Among 12 crystals of space group Pm, we look for one with an effective hole mass of 0.22 mₑ, to within 0.03 mₑ. Each candidate is calculated in turn with PBE, using Quantum ESPRESSO 7.5.

Earlier calculations give the band gap of each candidate, as listed below.

```
candidate	band gap (eV)
Ga2In4AsP5	0.312
ScGa3In4N8	0.519
Cd3Sn2PbS6	0.533
WSi2PbO8	0.533
Al4PN3	0.519
Ga4TeSeS2	1.024
Cd2Pb2Te2SeS	0.322
BeCd2HgTe4	0.555
Lu2AlGaIn2N6	1.357
ZnCd3Se2S2	0.605
BeCd2HgSe4	0.436
Mg2ZnCdO4	1.252
```

For crystals of space group Pm, earlier results suggest that where the band gap is larger, the effective hole mass is mostly larger as well. That points us toward the next candidate.

1. The search begins with Lu2AlGaIn2N6, whose effective hole mass turns out to be 0.67 mₑ.
2. The result exceeds the target. Next comes ZnCd3Se2S2, with a smaller band gap of 0.605 eV, and it gives 0.24 mₑ.

That matches the target of 0.22 mₑ, so this crystal is the one sought.